At which strain along [1-100] under uniaxial stress does the minimum direct gap of GaSe (R3m) come to 0.461 eV, within 0.010 eV? Calculations with rVV10, carried out in the unnamed plane-wave code, are used to answer this. Only the settings -2, -1, 0 and +1 % are available for the runs.

Starting at 0 %, the calculation gives 0.306 eV.

This value is too low. Since a single run does not show in which direction to move, a second run is made at −2 %. It gives 0.463 eV.

The target is thus met within the tolerance, and the search concludes after two runs.